To find where the volume per atom of ZrHf3N2 (Amm2) comes to 15.29 Å³, within 0.03 Å³, we vary the biaxial strain in the (001) plane and calculate each setting with PBE in Quantum ESPRESSO. We can compute the crystal only at -3, -2, -1 and 0 %.

The first run, at 0 %, gives 15.71 Å³. The value so far is too high. Since stretching a crystal usually gives it more volume, the next run moves to −1 %, which gives 15.49 Å³. A linear estimate from the last two results points to about −1.9 %. We run the closest setting, −2 %, and get 15.28 Å³. The value falls inside the tolerance around the target, which ends the search after three runs.